**Searching films with (0001) faces that contain cobalt for a chosen density of states near the Fermi level**

Which of 10 films with (0001) faces that contain cobalt has a density of states near the Fermi level of 0.896 states/eV per atom, within 0.040 states/eV per atom? To find out, we calculate the density of states near the Fermi level with PBE in GPAW, one candidate at a time.

The table below collects the mean nearest-neighbour distance of each candidate, taken from earlier calculations.

```
candidate       crystal structure                     film  mean nearest-neighbour distance (Å)
Co3Cu2(0001)                    –  10 Å, Cu at the surface                                2.478
Co2Ag(0001)                     –   7 Å, Co at the surface                                2.722
Co3Ir2(0001)                    –  10 Å, Ir at the surface                                2.486
Co2Ru(0001)             CdI2 type                   12.5 Å                                2.510
NbCo3(0001)              P6_3/mmc                    6.2 Å                                2.495
FeCo2(0001)             CdI2 type                   18.5 Å                                2.496
Al2Co3(0001)                    –  10 Å, Al at the surface                                2.478
AlCo2Si2(0001)              P-3m1                   13.9 Å                                2.320
Co(0001)                 P6_3/mmc                   14.1 Å                                2.452
Ta2NbCo9(0001)              P-3m1                   18.9 Å                                2.538
```

Previous results give us a rule of thumb for films with (0001) faces that contain cobalt. When their mean nearest-neighbour distance is larger, their density of states near the Fermi level is mostly higher too, and this guides the choice.

1. We start with Co2Ag(0001), which comes out at 1.942 states/eV per atom.
2. That is too high, so the next pick has a smaller mean nearest-neighbour distance: Co2Ru(0001), at 2.510 Å. It gives 1.544 states/eV per atom.
3. The result is above the target, so we turn to a crystal with a smaller mean nearest-neighbour distance, namely AlCo2Si2(0001) (2.320 Å), which gives 0.284 states/eV per atom.
4. The last two results, joined by a straight line, reach the target at a mean nearest-neighbour distance of about 2.412 Å. Among the remaining crystals, Co(0001) is nearest with 2.452 Å, giving 0.885 states/eV per atom.

That matches the target of 0.896 states/eV per atom, so this crystal is the one the search was after.